**Finding a crystal with a required band gap among crystals of four elements**

We wish to identify which of 10 crystals of four elements comes within 0.2 eV of a band gap of 2.9 eV. Each candidate is calculated separately in VASP 6.6.1 with r2SCAN0. The crystal structures used here had previously been relaxed with r2SCAN. Before we begin, we collect the known values of mean atomic mass for all candidates in a table.

```
candidate           mean atomic mass (u)
MgZnSn2As4 (Aem2)                   78.3
YScSi2O7 (C2)                       27.5
CsScTl2F6 (I4/m)                    70.1
Zn5PbSe3S3 (Cm)                     72.3
Au2HgSiTe4 (I-42m)                 141.6
K4MgNi3F12 (Im-3m)                  29.2
CaTi2SnO6 (P4mm)                    35.1
BaSrZr2O6 (P4/mmm)                  50.3
GaIn5As2P4 (P1)                     76.5
ZnCd5Te3Se3 (Cm)                   103.9
```

Earlier results for crystals of four elements show that those with a higher mean atomic mass mostly have a smaller band gap. We use this trend to guide our choice. For the first run we choose MgZnSn2As4, and obtain 1.4 eV. The result falls short of the target. Following the rule of thumb, we move to a lower mean atomic mass and calculate BaSrZr2O6, whose mean atomic mass is 50.3 u. The result is 5.9 eV. From a straight line through the last two results we estimate a mean atomic mass of about 69.0 u. The best match among the remaining crystals is CsScTl2F6 (70.1 u), for which we find 6.3 eV. The result for CsScTl2F6 has moved away from the target, contrary to the rule of thumb. This shows that the mean atomic mass is not the only factor that matters. We are above the target, so we look for a higher mean atomic mass. The choice falls on GaIn5As2P4, with 76.5 u, which gives 2.0 eV. We are below the target, so we look for a lower mean atomic mass. The choice falls on Zn5PbSe3S3, with 72.3 u, which gives 2.8 eV. This crystal therefore meets the target of 2.9 eV, and the search is complete. It took five runs.